The search asks which of 12 silver-doped crystals has a substitution energy of 1.67 eV, within 0.20 eV. The substitution energy is calculated with PBEsol in the unnamed code, one candidate at a time. The following table lists the candidates together with their distance to the site's neighbours, which earlier calculations had already provided.

| candidate | crystal structure | defect | mean distance to neighbours (Å) |
|---|---|---|---|
| MgCdSeS | P3m1 | Ag-doped, cell of 36 atoms | 2.524 |
| BiFeO3 | R3c | Ag-doped, cell of 30 atoms | 2.495 |
| MgWO4 | P2/c | Ag-doped, cell of 24 atoms | 2.208 |
| Ti2VPt | Heusler | Ag-doped, cell of 32 atoms | 2.719 |
| Nb3Au2 | I4/mmm | Ag-doped, cell of 25 atoms | 3.010 |
| ThAl8Pd4 | I4/mmm | Ag-doped, cell of 26 atoms | 2.718 |
| CdHg4Te5 | I-4m2 | Ag-doped, cell of 30 atoms | 2.727 |
| Au2PdSn3 | R-3c | Ag-doped, cell of 24 atoms | 2.851 |
| MgMoO4 | C2/m | Ag-doped, cell of 24 atoms | 2.227 |
| CaCuO2 | P4/mmm | Ag-doped, cell of 32 atoms | 2.598 |
| CoPtSi2 | Pmn2_1 | Ag-doped, cell of 32 atoms | 2.595 |
| VIr3 | I4/mmm | Ag-doped, cell of 32 atoms | 2.745 |

Since earlier results for silver-doped crystals show that those with a larger distance to the site's neighbours mostly have a lower substitution energy, the distance to the site's neighbours served as a guide in choosing the next candidate.

The search starts with Ag-doped MgCdSeS, whose substitution energy comes out at 2.16 eV. Being above the target, this calls for a larger distance to the site's neighbours. The next candidate is therefore Ag-doped CoPtSi2, whose distance to the site's neighbours of 2.595 Å leads to 2.47 eV. With Ag-doped CoPtSi2, the result moved the wrong way despite the rule of thumb, so other factors besides the distance to the site's neighbours play a part. The search is continued. Being above the target, this calls for a larger distance to the site's neighbours. The next candidate is therefore Ag-doped ThAl8Pd4, whose distance to the site's neighbours of 2.718 Å leads to 1.63 eV. With this the search ended, since this crystal meets the target of 1.67 eV, after three runs in total.